# Which of the films that contain zinc has the wanted surface energy

Which of 9 films that contain zinc has a surface energy of 0.89 J/m², within 0.02 J/m²? The surface energy is calculated with HSE06 in the unnamed plane-wave code, one candidate at a time.

The table below lists the mean nearest-neighbour distance of every candidate, taken from earlier calculations.

```
candidate          crystal structure   film  mean nearest-neighbour distance (Å)
Mg2ZnCd2S5(100)                 Imm2  4.0 Å                                2.354
Zn3Hg2Se5(100)                  Imm2  8.2 Å                                2.458
ZnCN2(110)                     I-42d  6.2 Å                                1.388
SrZnO2(010)                     Pnma  6.6 Å                                2.050
ZnTe(11-20)                   P6_422  7.1 Å                                2.611
ZnInAsTe(11-20)                  R3m  8.6 Å                                2.536
ZnSiO3(11-20)                    R-3  7.1 Å                                1.752
Ba2ZnAsN(010)                 P2_1/m  6.2 Å                                2.234
Zn2Cd2SeS3(11-20)                R3m  4.0 Å                                2.353
```

Among films that contain zinc, a larger mean nearest-neighbour distance mostly goes with a lower surface energy, according to earlier results. We use this to choose the next candidate. The first candidate is ZnInAsTe(11-20), with a surface energy of 0.40 J/m². This is too low, so the next candidate should have a smaller mean nearest-neighbour distance: SrZnO2(010), with 2.050 Å. It gives 0.89 J/m². No further crystals need to be checked, since this one is within the tolerance of the target.